**Looking through crystals that contain gold for the right density**

My goal was to find, among 14 crystals that contain gold, one whose density comes to 7.49 g/cm³ within 0.40 g/cm³. I ran PBE+D3(BJ) calculations in VASP 6.6.1 for one candidate at a time.

The mean atomic mass is already known for every candidate, and I list it below.

| candidate | structure | mean atomic mass (u) |
|---|---|---|
| Ag3Au | Cu3Au type | 130.15 |
| ZnAu | CsCl type | 131.18 |
| SrAuSi3 | I4mm | 73.77 |
| AgAu3 | Cu3Au type | 174.69 |
| Au2S3 | P-3m1 | 98.02 |
| CuAu3 | Cu3Au type | 163.61 |
| CuAu | P4/mmm | 130.26 |
| RbAu | CsCl type | 141.22 |
| In2Au | antifluorite | 142.20 |
| Ta3Au2AsO13 | Cm | 64.19 |
| Al2Au | antifluorite | 83.64 |
| MgAu | CsCl type | 110.64 |
| Cu3Au | Cu3Au type | 96.90 |
| AuW | zinc blende | 190.41 |

Earlier results for crystals that contain gold show that those with a higher mean atomic mass mostly have a higher density, so I used that to guide my choice.

For CuAu, my first calculation, I got 15.08 g/cm³. The result exceeded the target, and a candidate with a lower mean atomic mass was chosen, Ta3Au2AsO13 at 64.19 u. This gave 7.60 g/cm³. So this one fits, and I did not need to look further.